Finding the strain along [111] under uniaxial stress that sets the minimum direct gap of SrTiO3 (cubic perovskite)

At what strain along [111] under uniaxial stress does the minimum direct gap of SrTiO3 (cubic perovskite) reach 2.188 eV, to within 0.005 eV? We answer this with calculations using optB88-vdW in SIESTA. The calculations can be carried out only at the following settings: 0, +0.75, +1.5 and +2.25 %.

We begin at +1.5 % and obtain 2.150 eV. This is too low, and a single run cannot tell us which way to go, so a second run is made at +0.75 %. It gives 2.186 eV. The value is now close enough to 2.188 eV, and no further runs are needed.